The task is to find, among 14 iron-doped crystals, a crystal with a substitution energy of 1.34 eV, within 0.20 eV. Candidates are calculated one at a time with PBEsol in Quantum ESPRESSO. Earlier calculations give the following values of distance to the site's neighbours for the candidates.

| candidate | crystal structure | defect | mean distance to neighbours (Å) |
|---|---|---|---|
| AlRu | CsCl type | Fe-doped, cell of 32 atoms | 2.610 |
| CrCo2Si | Heusler | Fe-doped, cell of 32 atoms | 2.389 |
| MoS2 | – | Fe-doped, sheet, cell of 36 atoms | 2.267 |
| MoN | P6_3/mmc | Fe-doped, cell of 32 atoms | 2.142 |
| MnMoO4 | P2/c | Fe-doped, cell of 24 atoms | 2.043 |
| MgZn2O3 | P3m1 | Fe-doped, cell of 36 atoms | 1.951 |
| MgMnO2 | C2/m | Fe-doped, cell of 32 atoms | 2.169 |
| Ta3Ru | P4/mmm | Fe-doped, cell of 32 atoms | 2.720 |
| SiC | P6_3mc | Fe-doped, cell of 32 atoms | 1.886 |
| V3Co | Pm-3n | Fe-doped, cell of 32 atoms | 2.557 |
| TiAlRu2 | Heusler | Fe-doped, cell of 32 atoms | 2.607 |
| BaTiO3 | R3m | Fe-doped, cell of 35 atoms | 1.863 |
| ZrTi2CN2 | I4/mmm | Fe-doped, cell of 30 atoms | 2.244 |
| Ta2Ni | I4/mcm | Fe-doped, cell of 24 atoms | 2.559 |

Among iron-doped crystals, those with a larger distance to the site's neighbours have mostly had a lower substitution energy in earlier results, and the search uses this as a guide. For Fe-doped CrCo2Si, the first candidate, the substitution energy comes out as -0.24 eV. The value lies below the target, so Fe-doped MoN, whose distance to the site's neighbours is smaller at 2.142 Å, is calculated next. It gives 1.21 eV. The result agrees with the target of 1.34 eV within the tolerance. The search ends with this crystal.